## Crystals that contain aluminium: picking one by its estimated Vickers hardness

We have 11 crystals that contain aluminium and want one whose estimated Vickers hardness is 4.0 GPa, give or take 0.1 GPa. We calculate the estimated Vickers hardness for one candidate after another with PET-OMat-S+D3(BJ) in UPET 0.3.1.

Earlier calculations tell us the formation energy of all the candidates. Let us write them down.

```json
[
  {"candidate": "Al4GaSb4As", "structure": "Cm", "formation energy (eV/atom)": -0.121},
  {"candidate": "InAlSb2", "structure": "P-4m2", "formation energy (eV/atom)": -0.034},
  {"candidate": "Al5InP6", "structure": "C222", "formation energy (eV/atom)": -0.510},
  {"candidate": "AlGa2In3P6", "structure": "P3m1", "formation energy (eV/atom)": -0.287},
  {"candidate": "Al2Ga4As3P3", "structure": "P3m1", "formation energy (eV/atom)": -0.382},
  {"candidate": "Al3B2SbAs4", "structure": "Cm", "formation energy (eV/atom)": 0.075},
  {"candidate": "AlGa2In2AsP4", "structure": "Cm", "formation energy (eV/atom)": -0.317},
  {"candidate": "Al2GaInSbAsP2", "structure": "Cm", "formation energy (eV/atom)": -0.235},
  {"candidate": "Al3In3As5P", "structure": "P3m1", "formation energy (eV/atom)": -0.272},
  {"candidate": "AlGa4In2P7", "structure": "Imm2", "formation energy (eV/atom)": -0.351},
  {"candidate": "Al3In3Sb2As3P", "structure": "P31m", "formation energy (eV/atom)": -0.196}
]
```

Here the formation energy helps us. For crystals that contain aluminium, earlier results show that a higher formation energy mostly means a lower estimated Vickers hardness, so we pick candidates accordingly. First up is AlGa2In2AsP4. It comes out at 5.8 GPa. That is too high, so we pick a crystal with a higher formation energy: InAlSb2, at -0.034 eV/atom, which gives 3.3 GPa. We take a linear estimate through the last two results: a formation energy of about -0.113 eV/atom. The best match left is Al4GaSb4As, at -0.121 eV/atom, which gives 4.6 GPa. Here the search comes up empty. The rule and the data so far tell us to look for a formation energy between -0.121 eV/atom and -0.034 eV/atom. We go through the remaining candidates, and none of them lies there. Of all the results, the value for Al4GaSb4As, 4.6 GPa, comes nearest.